Data for ScTaPb2O6 (Amm2): uniaxial stress against strain along [001] under uniaxial stress

Calculations with WC in SIESTA were used to determine the strain along [001] under uniaxial stress at which the uniaxial stress of ScTaPb2O6 (Amm2) reaches -1.15 GPa, within 0.10 GPa. No settings other than -1, -0.5, +0.5 and +1 % were considered in the calculations.

The first run, at +0.5 %, gives 0.83 GPa. The next run used -0.5 %, which gave -0.89 GPa. This setting was chosen on the side indicated by physics, since more stretching needs more tensile stress and the preceding value was too high. The last step went the right way but not far enough, so -1 %, further on, is taken next. It gives -1.63 GPa. The closest result, -0.89 GPa, was obtained with -0.5 %, but it lies outside the tolerance, as does the result for the other neighbouring setting. Of the two settings, -1 % and -0.5 %, neither reaches -1.15 GPa, which lies between their results. Linear interpolation gives about -0.68 %.